The aim is to find, among 13 crystals of space group P3m1, a crystal whose estimated Vickers hardness is 5.45 GPa to within 0.30 GPa. Each candidate is calculated in turn with MACE-MPA-0 using MACE 0.3.16. The candidates and their bulk moduli, as obtained in earlier calculations, are as follows:

```
candidate   bulk modulus (GPa)
GaIn2As3                    53
Al3SbAsP                    72
Al2Ga6As7N                  73
Ga3SbAsP                    59
Si5GeSnC5                  143
B3SbAsP                    145
In3SbAsP                    49
Ge11Sn                      69
Al2BN3                     218
Ga3AsPN                     79
AlGaIn6N8                  129
Al2InSb3                    46
Ga6Sb2P3N                   63
```

Earlier results for crystals of space group P3m1 show that those with a higher bulk modulus mostly have a higher estimated Vickers hardness, which helps guide the choice of the next candidate.

1. Starting with Ga6Sb2P3N, the calculation gives 2.97 GPa.
2. The result is too low, so a crystal whose bulk modulus is higher comes next. That is Ga3AsPN (79 GPa), which gives 5.17 GPa.

This crystal fits the requirement, so no further candidates need to be checked.